**Which biaxial strain in the (001) plane gives MgS (rock salt) the minimum direct gap we want?**

Calculations with GLLB-SC, run in GPAW 26.7.0, are used here to find the biaxial strain in the (001) plane that brings the minimum direct gap of MgS (rock salt) to 6.21 eV within 0.02 eV. Structural relaxation was done beforehand, with PBEsol. Not every setting is open to calculation. Runs can be carried out at -2, -1, 0, +1 and +2 % only.

To begin with, a calculation at 0 % yields 6.35 eV. This lies above the target. A second run at +2 % is needed to find the direction, and it gives 6.05 eV.

The last two points, joined by a straight line, suggest about +0.9 %. Taking the nearest setting, +1 %, the result is 6.20 eV. With that, the target of 6.21 eV is met within the tolerance after three runs.

Laid out in order, the runs described above look like this.

| strain (%) | minimum direct gap (eV) |
|---|---|
| 0 | 6.35 |
| 2 | 6.05 |
| 1 | 6.20 |